### Selecting a crystal from crystals that contain niobium by its maximum zone-centre phonon frequency without LO shift

The maximum zone-centre phonon frequency without LO shift of 13 crystals that contain niobium is to be calculated with PBEsol in the unnamed code, one candidate at a time, until one meets 153.80 cm⁻¹ within 30.00 cm⁻¹.

The candidates and their known mean atomic mass are listed below.

```
candidate     structure  mean atomic mass (u)
TiTaNb2C4        P4/mmm                  57.8
Nb5V4W           P4/mmm                  85.2
TaNb2CN2          P-6m2                  67.8
TaNbMo2            P2/m                 116.4
Nb2O5              Pbam                  38.0
NbAlWC           P6_3mc                  78.9
Ba2Nb2O7           C2/m                  52.0
TaNb7            I4/mmm                 103.9
Hf2NbAlN4         I-4m2                  66.6
NbNiSi     half-Heusler                  59.9
NbSbS4              I-4                  57.2
Ta2Nb         CdI2 type                 151.6
Ti2NbGe6           C222                  69.4
```

Previous results for crystals that contain niobium suggest that their maximum zone-centre phonon frequency without LO shift mostly falls as the mean atomic mass rises, being lower where the mean atomic mass is higher. This relation guided which candidates were tried. The first candidate is Ba2Nb2O7, whose maximum zone-centre phonon frequency without LO shift comes out as 880.36 cm⁻¹. Since the result lies above the target, we turn to a crystal with a higher mean atomic mass, namely Ta2Nb (151.6 u), which yields 170.66 cm⁻¹. This is the crystal that was sought, and the search ends here.